# Choice of pressure for a target density in CO2 (rutile)

Problem: at which pressure does the density of CO2 (rutile) reach 2.12 g/cm³, within 0.03 g/cm³? Calculations with r2SCAN+rVV10 in the unnamed plane-wave code answer this. Runs can be carried out at 0, 1, 2 and 4 GPa and at no other setting.

The search begins at 0 GPa, where the value is 1.81 g/cm³. The current result is too low. It is known that pressure raises the density. The search therefore moves to 1 GPa, which yields 1.94 g/cm³. From the last two runs, a straight line puts the target near 2.4 GPa. Taking the closest setting, 2 GPa, gives 2.04 g/cm³. Right direction, too short a step. The next run, at 4 GPa, gives 2.19 g/cm³. The search ends without a match. The neighbouring settings 2 GPa and 4 GPa give results on either side of 2.12 g/cm³, and both lie outside the tolerance. The nearer of the two is 4 GPa (2.19 g/cm³). Linear interpolation places the target at about 3.1 GPa.